Calculations with PET-MAD-S 1.6 in UPET 0.3.1 were used to establish at which biaxial strain in the (001) plane the density of HfTiMoN3 (Imm2) comes to 9.343 g/cm³, with a tolerance of 0.010 g/cm³. The runs are restricted to the settings 0, +1, +2 and +3 %.

Starting at 0 % gave 9.631 g/cm³. It is known that stretching a crystal usually lowers its density. Because the current value is too high, +1 % was chosen next, and it yielded 9.538 g/cm³. A linear estimate from the last two results places the target near +3.1 %. The closest available setting is +3 %, which gave 9.343 g/cm³. The target of 9.343 g/cm³ is thereby met within the tolerance, and the search was stopped.